Here 8 copper-doped crystals are checked one at a time for a substitution energy of 1.603 eV, to within 0.100 eV, using rev-vdW-DF2 in VASP.

Earlier calculations give the distance to the site's neighbours for each candidate:

<table>
<tr><th>candidate</th><th>crystal structure</th><th>defect</th><th>mean distance to neighbours (Å)</th></tr>
<tr><td>ZnSnTeSe</td><td>P3m1</td><td>Cu-doped, cell of 32 atoms</td><td>2.5250</td></tr>
<tr><td>FeI2</td><td>CdI2 type</td><td>Cu-doped, cell of 24 atoms</td><td>2.8024</td></tr>
<tr><td>MnH2O2</td><td>C2/m</td><td>Cu-doped, cell of 30 atoms</td><td>2.2020</td></tr>
<tr><td>Mg2CdSnO4</td><td>Pm</td><td>Cu-doped, cell of 32 atoms</td><td>2.2537</td></tr>
<tr><td>Ge2Sb2Te5</td><td>P-3m1</td><td>Cu-doped, cell of 36 atoms</td><td>2.8651</td></tr>
<tr><td>Zn3In2S6</td><td>P3m1</td><td>Cu-doped, cell of 33 atoms</td><td>2.3067</td></tr>
<tr><td>ZrSe2</td><td>CdI2 type</td><td>Cu-doped, cell of 27 atoms</td><td>2.6222</td></tr>
<tr><td>GeSb2Te2S2</td><td>R3m</td><td>Cu-doped, cell of 28 atoms</td><td>3.0034</td></tr>
</table>

For copper-doped crystals, the distance to the site's neighbours and the substitution energy have mostly moved in opposite directions in earlier results. So we pick candidates with that in mind.

The search opens with Cu-doped ZnSnTeSe, whose substitution energy is 1.121 eV. That is below the target. A crystal with a smaller distance to the site's neighbours should help, so Cu-doped Zn3In2S6 (2.3067 Å) is next, giving 0.774 eV. This time the distance to the site's neighbours misled, and the result for Cu-doped Zn3In2S6 moved away from the target. The search goes on. Since the result is too low, we turn to Cu-doped MnH2O2, which has a smaller distance to the site's neighbours (2.2020 Å). It gives 1.637 eV. This is the crystal we were looking for, so the search stops here.